Strain along [0001] under uniaxial stress as a control on the volume per atom of SiGe (R-3m)

At which strain along [0001] under uniaxial stress does the volume per atom of SiGe (R-3m) come to 21.440 Å³, within 0.010 Å³? Calculations with Tersoff in LAMMPS are used to answer this. Runs are possible at 0, +0.5, +1 and +1.5 % only, so the answer has to be one of these settings.

A first run is made at +1.5 % and gives 21.485 Å³.

With the value too high, the choice of the next setting follows from the fact that stretching a crystal usually gives it more volume. It is +1 %, with a result of 21.416 Å³.

The search ends without a match. Settings +1 % and +1.5 % are neighbours and their results bracket 21.440 Å³, yet both fall outside the tolerance. Of the two, +1 % comes closest at 21.416 Å³. Linear interpolation puts the target at about +1.17 %.